The question here is which of the 10 films with (11-20) faces comes to a minimum direct gap of 3.275 eV, to within 0.200 eV. Calculations are done one candidate at a time, with r2SCAN+D3(BJ)-ATM in the unnamed plane-wave code.

Values of mean nearest-neighbour distance from earlier calculations are listed for every candidate below.

```
candidate         crystal structure    film  mean nearest-neighbour distance (Å)
MgZnO2(11-20)                  R-3m   4.5 Å                                2.043
LaYO3(11-20)                  P-3m1   3.8 Å                                2.170
GaInF6(11-20)                   R-3   7.8 Å                                1.874
AlGaInP3(11-20)                P3m1   5.9 Å                                2.364
Ga2BSbAs2(11-20)               P3m1   5.8 Å                                2.267
InP(11-20)                 wurtzite   8.4 Å                                2.514
KBrO3(11-20)                    R3m  17.8 Å                                1.886
RbSbF6(11-20)                   R-3   7.7 Å                                2.005
SrTa2O6(11-20)                P-31m   7.9 Å                                1.975
CsCd4P3(11-20)                 R-3m   4.3 Å                                2.638
```

The choice was guided by earlier results for films with (11-20) faces: where the mean nearest-neighbour distance is larger, the minimum direct gap is mostly smaller.

1. KBrO3(11-20) is calculated first and gives 4.311 eV.
2. With the result too high, the next choice is RbSbF6(11-20), which has a larger mean nearest-neighbour distance (2.005 Å). The calculation gives 6.426 eV.
3. RbSbF6(11-20) did not follow the expected tendency and moved away from the target, so mean nearest-neighbour distance is only a partial guide. Further candidates follow. As the result exceeds the target, the next candidate has a larger mean nearest-neighbour distance. AlGaInP3(11-20) (2.364 Å) yields 0.963 eV.
4. On a linear estimate the target corresponds to a mean nearest-neighbour distance of about 2.212 Å. Among those left, LaYO3(11-20) lies closest with 2.170 Å. Its result is 3.369 eV.

This crystal is therefore the one sought, and the search ends here.